### Crystals of space group R3c screened for a given density

The question is which of 9 crystals of space group R3c has a density of 8.25 g/cm³, within 0.10 g/cm³. The density is calculated for one candidate at a time with PBE in Quantum ESPRESSO. Already available for all candidates is the mean atomic mass, as listed below.

| candidate | mean atomic mass (u) |
|---|---|
| AgNbO3 | 49.8 |
| TaAgO3 | 67.4 |
| LiNbSe3 | 67.4 |
| ScCrO3 | 29.0 |
| YScO3 | 36.4 |
| LiNbO3 | 29.6 |
| TiInO3 | 42.1 |
| AlBiO3 | 56.8 |
| LiNbS3 | 39.2 |

Among crystals of space group R3c, a higher mean atomic mass has mostly been found together with a higher density in earlier results. The choice of the next candidate was guided by this.

For LiNbO3, the first candidate, a density of 4.51 g/cm³ is calculated.

The result is below the target. AlBiO3, whose mean atomic mass is higher (56.8 u), is calculated next, and 8.23 g/cm³ is obtained.

This crystal matches the target of 8.25 g/cm³ within the tolerance and is taken as the result of the search.